The task here is to pick out, from 15 crystals of space group P4mm that contain platinum, one with a net spin moment per atom of 0.40 μB to within 0.08 μB. The net spin moment per atom is calculated one crystal after another, using LDA in SIESTA 5.4.2. Before these calculations, the structures had been relaxed with PBEsol. Here is the density of states near the Fermi level for each candidate, taken from earlier calculations.

\begin{tabular}{lr}
\hline
candidate & DOS within 0.2 eV of the Fermi level (states/eV per atom) \\
\hline
Mn3CoNiPt & 0.78 \\
Co3NiPtRu5 & 1.37 \\
MnFe2Pd5Pt2 & 1.05 \\
Fe5Co3NiPt & 0.93 \\
Ni3PdPt4 & 1.72 \\
CoNi3Pt4 & 1.47 \\
MnNi3Pt4 & 1.53 \\
Co3Cu3Pt2 & 0.91 \\
CoNiPtRu3 & 1.40 \\
Mn5Co3NiPt & 0.87 \\
CoNiCu3Pt & 1.11 \\
Co3NiCu5Pt & 1.12 \\
Fe3NiPtIr & 1.25 \\
Fe2Co3Pt3 & 0.89 \\
FeNi3Pt4 & 1.28 \\
\hline
\end{tabular}

The choice leans on earlier results for crystals of space group P4mm that contain platinum, where a higher density of states near the Fermi level has mostly meant a smaller net spin moment per atom.

1. The first run is for Mn5Co3NiPt: 2.12 μB.
2. That's too high, so next is a crystal with a higher density of states near the Fermi level: MnNi3Pt4, at 1.53 states/eV per atom. It gives 0.67 μB.
3. A linear estimate from the two most recent results suggests a density of states near the Fermi level of approximately 1.65 states/eV per atom. The nearest remaining candidate is Ni3PdPt4, with 1.72 states/eV per atom, which yields 0.32 μB.

That matches the target of 0.40 μB, and the search is done after three runs.